Among 11 crystals that contain tantalum, one with a density of 12.473 g/cm³ within 0.400 g/cm³ is sought. The calculations use LDA in GPAW 26.7.0, one candidate at a time. Each candidate comes with a known mean atomic mass, listed here.

| candidate | mean atomic mass (u) |
|---|---|
| TaAl (R-3m) | 104.0 |
| TaNb5 (P2/m) | 107.6 |
| Zr2TaWSi4 (Pm) | 82.4 |
| Ca2ScTaO6 (P4/mmm) | 40.2 |
| TaW (Fd-3m) | 182.4 |
| TaGe (P6_3/mmc) | 126.8 |
| Ta4Al11Pt (C222) | 76.0 |
| LuTaSiGeO8 (I-4m2) | 48.7 |
| TaC (rock salt) | 96.5 |
| TiTaAl4 (Amm2) | 56.1 |
| TaNbC2 (R-3m) | 74.5 |

Among crystals that contain tantalum, a higher mean atomic mass has mostly gone with a higher density in earlier results, and the choice here follows this.

Starting with Zr2TaWSi4, the calculation gives 8.834 g/cm³. Since the result is too low, TaGe is chosen next for its higher mean atomic mass of 126.8 u, and it gives 10.041 g/cm³. Too low. Next is TaW, whose mean atomic mass of 182.4 u is higher, with a result of 18.805 g/cm³. With three runs completed, the search comes to an end without finding the wanted crystal. Both the results and the rule behind the search point to a mean atomic mass between 126.8 u and 182.4 u. Among the candidates not yet computed, none has a value in that interval. The best result remains TaGe's, with 10.041 g/cm³.